We want a crystal with a density of 4.3 g/cm³, to within 0.6 g/cm³, from a list of 13 crystals that contain nitrogen. The calculations, with PBE+D3(BJ) in VASP 6.6.1, go one candidate at a time. Each candidate comes with a known mean atomic mass, as listed here.

```
candidate          mean atomic mass (u)
Cu3N (ReO3 type)                  51.16
Si3N4 (P6_3/m)                    20.04
GaN (rock salt)                   41.87
AlN (P6_3/mmc)                    20.49
TaN (NiAs type)                   97.48
BN (C2/m)                         12.41
BH12C3N (R3m)                      4.29
BN (R3m)                          12.41
PN (CsCl type)                    22.49
SiH8N2F6 (Fm-3m)                  10.48
H7C2SN (Cc)                        7.01
Ti2AlN (P6_3/mmc)                 34.18
Ta2N (P-31m)                     125.30
```

Among crystals that contain nitrogen, a higher mean atomic mass has mostly gone together with a higher density in earlier results, and the search makes use of this. Starting with GaN, we find a density of 7.3 g/cm³. Too high, so we move to a lower mean atomic mass. The choice is Si3N4, whose mean atomic mass is 20.04 u, and its result is 3.2 g/cm³. Joining the last two results with a straight line points to a mean atomic mass near 25.90 u. The closest remaining candidate is PN, at 22.49 u, which yields 4.1 g/cm³. The value now falls within the accepted range around the target, so this is the crystal the search was after.